Calculations with PET-MAD-S 1.6, run in UPET 0.3.1, are used to find the biaxial strain in the (010) plane at which ZnCd2C3N6 (C2/m) has a mean nearest-neighbour distance of 1.4891 Å to within 0.0005 Å. Runs can be performed only at -1, 0, +1 and +2 %.

A first run at 0 % yields 1.4954 Å.

The value so far is too high. Since stretching a crystal usually moves its atoms apart, the next setting is −1 %, which gives 1.4891 Å. That meets the target of 1.4891 Å within the tolerance, and the search stops after two runs.